Our candidates are 15 crystals that contain scandium. The goal is a mean nearest-neighbour distance of 2.457 Å, within 0.020 Å. Each calculation uses PBEsol in Quantum ESPRESSO and covers one crystal. The mean atomic mass is already known for every candidate. Here it is:

```
candidate  structure  mean atomic mass (u)
YScAl4N6          Pm                 27.15
Sc2V2NiCu     P4/mmm                 52.34
Sc2InN3       P2_1/m                 41.13
Sc2InN3         C2/m                 41.13
ScTaO4            Pc                 48.32
YScAl2N4        P4mm                 30.48
ScSi            Cmcm                 36.52
ScPb2PS6       Fm-3m                 68.27
ScBSe3          R-3c                 58.54
YSc2Ga2N5        R3m                 38.83
ScAlInN3        I4mm                 38.13
ScInSi2O7         C2                 29.81
Sc4AlN5         Immm                 27.68
Ba2ScSnO6      Fm-3m                 53.43
Sc3NO3          R-3m                 28.12
```

Among crystals that contain scandium, a higher mean atomic mass mostly goes with a larger mean nearest-neighbour distance, according to earlier results. That helps us pick the next candidate. First up is YScAl4N6, with a mean nearest-neighbour distance of 2.091 Å. The result is too low. We move to a higher mean atomic mass and take ScTaO4 (48.32 u). It gives 1.996 Å. This is further from the target than before, even though ScTaO4 was chosen by the rule of thumb. Clearly the mean atomic mass is not the only thing that matters. We keep going. We are below the target. So we look for a higher mean atomic mass. ScBSe3, at 58.54 u, gives 2.095 Å. We are below the target. So we look for a higher mean atomic mass. ScPb2PS6, at 68.27 u, gives 2.460 Å. The search is over after four runs: this crystal is the one we were looking for.